**The minimum direct gap across crystals of three elements and the search for a target value**

Which of 13 crystals of three elements has a minimum direct gap of 0.71 eV, within 0.10 eV? The minimum direct gap is calculated for one candidate at a time with PBE in Quantum ESPRESSO 7.5. All structures used here were relaxed beforehand with rev-vdW-DF2.

Each candidate's mean atomic mass is available beforehand and is shown below.

| candidate | mean atomic mass (u) |
|---|---|
| CdPTe3 (R-3) | 105 |
| GeSb2S4 (R3m) | 63 |
| ZnSnS2 (P-6m2) | 62 |
| SiGeO4 (P-4m2) | 27 |
| Sc2Ge2Se5 (P-3m1) | 70 |
| AlB2N3 (Amm2) | 15 |
| Al2B3N5 (Fmm2) | 16 |
| GeSnO2 (Cm) | 56 |
| Ge3Pb5O8 (Cm) | 86 |
| GeSb2Se4 (R3m) | 90 |
| ZrGeO4 (P-4m2) | 38 |
| GeBi2Te4 (R-3m) | 143 |
| MgPb3O4 (I4mm) | 89 |

For crystals of three elements, earlier results indicate that the minimum direct gap is mostly smaller when the mean atomic mass is higher. The search makes use of this. For GeSb2Se4, the first candidate, the minimum direct gap comes out as 0.34 eV. The result lies below the target. Moving to a lower mean atomic mass, we calculate Ge3Pb5O8 (mean atomic mass 86 u) and find 0.78 eV. This crystal matches the target of 0.71 eV within the tolerance and is the one that was looked for.